**Searching among crystals that contain niobium for a target Fermi velocity**

Which of 17 crystals that contain niobium has a Fermi velocity of 3.74 ×10⁵ m/s, within 0.10 ×10⁵ m/s? To answer this, the Fermi velocity was calculated one candidate at a time using PBEsol in SIESTA. The geometries were not relaxed as part of these calculations, but had been relaxed beforehand with r2SCAN.

The mean atomic mass of every candidate is already known and is listed in the table below.

| candidate | mean atomic mass (u) |
|---|---|
| NbAlRhRu (P4mm) | 81.0 |
| NbGaO2 (R-3m) | 48.7 |
| TaNbCN (Pmm2) | 75.0 |
| NbAg3 (Cu3Au type) | 104.1 |
| NbWSi2 (R-3m) | 83.2 |
| TaNbAsP (Imm2) | 94.9 |
| TaNbSi2 (R-3m) | 82.5 |
| NbN (wurtzite) | 53.5 |
| NbVSi2 (R-3m) | 50.0 |
| NbAlRhMo (P4mm) | 79.7 |
| TiNbC2 (R-3m) | 41.2 |
| TaNbRu2 (P4/mmm) | 119.0 |
| Nb3Al (Immm) | 76.4 |
| Nb2CuRu (P4/mmm) | 87.6 |
| NbAlCuRh (P4mm) | 71.6 |
| TiNbN2 (P4/mmm) | 42.2 |
| NbAlRhW (P4mm) | 101.7 |

Earlier results for crystals that contain niobium show that those with a higher mean atomic mass mostly have a lower Fermi velocity, and this trend was used to guide the choice of candidates.

I started with Nb2CuRu, and its Fermi velocity comes out as 3.06 ×10⁵ m/s.

This is too low, so the next candidate should have a lower mean atomic mass: TaNbCN, with a mean atomic mass of 75.0 u, which gives 3.73 ×10⁵ m/s.

That is within the tolerance, which identifies this crystal as the one being searched for.